A target minimum direct gap and where to find it among crystals that contain silicon

The goal is a minimum direct gap of 3.8 eV, within 0.1 eV, found among 14 crystals that contain silicon. The minimum direct gap of each candidate is calculated in turn with PBE in CP2K 2026.2. The structures come from an earlier relaxation with PBEsol. The table below gives the mean atomic mass of each candidate, which is known beforehand.

| candidate | mean atomic mass (u) |
|---|---|
| ZrSi3O8 (Pm) | 25.29 |
| SiSn3O8 (P2/m) | 42.68 |
| ZrSiGe2O8 (Cmmm) | 32.71 |
| HfSiO4 (Pmn2_1) | 45.10 |
| GeSiC2 (P3m1) | 31.18 |
| SiGeO4 (P321) | 27.45 |
| HfSi3O8 (P2/m) | 32.56 |
| HfZn4SiO8 (I-4) | 42.58 |
| ZrSi2N4 (R3m) | 29.06 |
| Si10Ge5Sn (P1) | 47.67 |
| Zr2SiGeO8 (Pmm2) | 34.26 |
| SiO2 (I4/mmm) | 20.03 |
| Si3SnO8 (P3) | 27.58 |
| Mg2Zn2SiGeO8 (Imm2) | 29.15 |

For crystals that contain silicon, the mean atomic mass and the minimum direct gap have mostly moved in opposite directions in earlier results. So we pick candidates with that in mind.

1. The search opens with Zr2SiGeO8, whose minimum direct gap is 1.7 eV.
2. The result is too low. We move to SiO2, whose mean atomic mass is lower at 20.03 u, and get 5.4 eV.
3. The linear estimate is a mean atomic mass of about 26.18 u. ZrSi3O8, whose mean atomic mass is 25.29 u, comes nearest and gives 4.0 eV.
4. Drawing a straight line through the last two results, the target should lie near a mean atomic mass of 26.04 u. The closest remaining candidate is SiGeO4 (27.45 u), which gave 3.8 eV.

This crystal meets the target, and we stop.